### Finding the pressure at which Cs2AuPtO6 (Fm-3m) reaches a target volume per atom

At what pressure does Cs2AuPtO6 (Fm-3m) reach a volume per atom of 13.25 Å³, within 0.10 Å³? Calculations with PBE in CP2K can answer that, as follows. The set of settings is fixed at 0, 5, 10, 15 and 20 GPa, and runs outside that set are not possible.

A first run at 0 GPa comes out at 15.75 Å³.

So far the result is too high, and because pressure lowers the volume per atom, the search moves to 5 GPa. That run gives 14.73 Å³.

From a straight line through the two most recent results, the target should be at about 12.3 GPa. The run at 10 GPa, as close as possible to that, gives 14.11 Å³.

Fitting a straight line to the last two runs gives roughly 16.9 GPa. Taking the nearest available setting, 15 GPa, the result is 13.64 Å³.

A linear estimate based on the last two runs suggests 19.1 GPa. The closest setting is 20 GPa, and the calculation there gives 13.26 Å³.

That counts as a match for the target, and the search is finished after five runs.